This entry searches 10 crystals of space group Pmm2 for a mean nearest-neighbour distance of 2.799 Å within 0.020 Å, calculating one candidate at a time by PBEsol in the unnamed plane-wave code.

The table below gives the known mean atomic mass of all candidates.

| candidate | mean atomic mass (u) |
|---|---|
| In3As2P | 87.5 |
| ZrSiGe2O6 | 36.1 |
| Mo2SiC | 58.0 |
| CuAu2Pd3Sn2 | 126.8 |
| Ti2WMoSi4 | 61.0 |
| Al3SbAsP | 51.4 |
| Ga4BiSbAs2 | 94.9 |
| MnFe2Co8Pt | 69.4 |
| ZnCuAgPt | 108.0 |
| Sr2TiSnO6 | 43.8 |

I choose candidates with the help of earlier results for crystals of space group Pmm2: in these, the mean atomic mass and the mean nearest-neighbour distance mostly rise together, so a higher mean atomic mass points to a larger mean nearest-neighbour distance.

The first candidate is In3As2P, and its mean nearest-neighbour distance comes out as 2.587 Å.

Since the result lies below the target, I choose a candidate with a higher mean atomic mass. It is ZnCuAgPt (108.0 u), and the result is 2.590 Å.

To bring the value up I take CuAu2Pd3Sn2, whose mean atomic mass of 126.8 u is higher. It yields 2.792 Å.

The search is complete after three runs, since this is the crystal sought.